The question here is at which shear strain between [100] and [010] the effective electron mass of HfO2 (Pca2_1) reaches 1.79 mₑ, within 0.01 mₑ. It is answered with PBEsol calculations in SIESTA. For this question the available runs cover 0, +1.5, +3 and +4.5 % only.

The opening run is made at 0 % and comes out at 1.92 mₑ. Too high at the extreme setting, so the next run moves inward. At +3 % the result is 1.85 mₑ. A linear estimate from the last two results puts the target near +5.6 %, so the next run is at +4.5 %, the closest setting available, and gives 1.79 mₑ. The result lies within the allowed deviation from the target, so the search ends after three runs.